## Picking out one of the crystals of space group Cm by its volume per atom

Goal: find a crystal among 9 crystals of space group Cm with a volume per atom of 14.598 Å³ ± 0.500 Å³. Each candidate gets its own PBE run in the unnamed code. For reference, the mean atomic mass of each candidate, known beforehand:

| candidate | mean atomic mass (u) |
|---|---|
| Al3Ga3Sb2As4 | 69 |
| HfTiO4 | 48 |
| MgZn4HgSe2S4 | 64 |
| ZrHfSiGeO8 | 42 |
| HfFe5Ge2Sn2 | 84 |
| Ga3InSb4 | 101 |
| NiCuAgPd | 84 |
| AlGaIn4N6 | 53 |
| CrMo7N8 | 52 |

Guide for the choice: in earlier results for crystals of space group Cm, those with a higher mean atomic mass mostly also have a larger volume per atom.

I started with Ga3InSb4, which gives a volume per atom of 31.573 Å³. The result is above the target, so the next candidate should have a lower mean atomic mass. AlGaIn4N6 has 53 u and comes out at 14.267 Å³. This result fits, so this crystal is the answer and the search ends.